Calculations with PET-MAD-S 1.6 in UPET 0.3.1 are used to find out which pressure brings the mean nearest-neighbour distance of Zn2CdHg3O6 (P3m1) to 2.0160 Å, to within 0.0040 Å. It should be kept in mind that runs are possible only at 0, 3, 6, 9 and 12 GPa.

Starting at 0 GPa, the calculated value is 2.0711 Å. At this stage the value is too high. Since pressure usually brings the atoms closer together, the search moved to 6 GPa, and the calculation there gave 2.0329 Å. A straight line through the last two runs reaches the target at about 8.7 GPa. The nearest setting available is 9 GPa, which gives 2.0155 Å. This is within the tolerance of the target, so the search ends here.

Below, the runs are shown together in one table, in the same order as they were carried out.

<table>
<tr><th>pressure (GPa)</th><th>mean nearest-neighbour distance (Å)</th></tr>
<tr><td>0</td><td>2.0711</td></tr>
<tr><td>6</td><td>2.0329</td></tr>
<tr><td>9</td><td>2.0155</td></tr>
</table>